The target is a volume per atom of 18.0 Å³ for SrGaSiH (P3m1), within 0.1 Å³. The setting to vary is biaxial strain in the (10-10) plane. Each run uses r2SCAN in VASP. The settings at which a calculation may be performed are restricted to -2.4, -1.2, 0, +1.2 and +2.4 %.

The search begins at 0 %. There the value is 18.7 Å³. So far the result was too high. It is known that stretching a crystal usually gives it more volume. That pointed to -1.2 % as the next setting. The run gave 18.4 Å³. A linear estimate from the last two runs points to about -2.8 %. The run at -2.4 % is the nearest possible. Its value is 18.0 Å³. This result is within the tolerance. In total the search used three runs.